For LiAlO2 (R-3m), we seek the biaxial strain in the (0001) plane at which the minimum direct gap comes to 8.30 eV within 0.04 eV, using HSE06@PBE calculations in GPAW. Structural relaxation preceded these calculations and used PBE. Calculations are available only at -1, 0, +1 and +2 %, so the answer must be chosen from these settings.

A first calculation at +2 % yields 7.56 eV.

The opening run, at the outermost setting, returned a value that is too low. The remaining candidates all lie on one side of it, so 0 % follows, with a result of 8.10 eV.

From a linear estimate based on the last two runs, the target should lie near -0.7 %. The run at -1 %, the nearest available setting, gives 8.31 eV.

This meets the target of 8.30 eV within the tolerance, and no further runs are needed.